The goal is the biaxial strain in the (001) plane at which KIr4O8 (I4/m) has a volume per atom of 12.171 Å³, to within 0.030 Å³. Runs use PBE in VASP 6.6.1. Settings available for runs: -3, -2, -1 and 0 %. Intermediate values are not covered.

The search begins at 0 %, with a result of 12.559 Å³.
The value so far is too high. Since stretching a crystal usually gives it more volume, the next setting is -2 %, which gives 12.157 Å³.
That is close enough to the target of 12.171 Å³, and no further runs are needed.
The runs suggest, by interpolation, that exactly 12.171 Å³ lies at about -1.93 %.